I ask which of 10 crystals that contain bromine has a density of 7.82 g/cm³, within 0.10 g/cm³, and calculate the density for one candidate at a time with PBEsol in VASP 6.6.1. The mean atomic mass of each candidate is already known and is listed below.

```
candidate	structure	mean atomic mass (u)
AuSbBr4	P4/mmm	106
CsBr	CsCl type	106
Cs2SnBr6	Fm-3m	96
RbBr	CsCl type	83
ScBr	rock salt	62
CsPb2Br5	I4/mcm	118
KBr	CsCl type	60
ZnTlBr3	cubic perovskite	102
Cs2InAgBr6	Fm-3m	97
TlBr	CsCl type	142
```

Among crystals that contain bromine, a higher mean atomic mass has mostly gone with a higher density in earlier results. I let this guide which candidate to try.

1. Beginning with Cs2InAgBr6, I get 4.95 g/cm³.
2. The result stays under the target, so the next candidate should have a higher mean atomic mass. For TlBr, with 142 u, I get 7.87 g/cm³.

With this result the crystal matches the target, and I stop.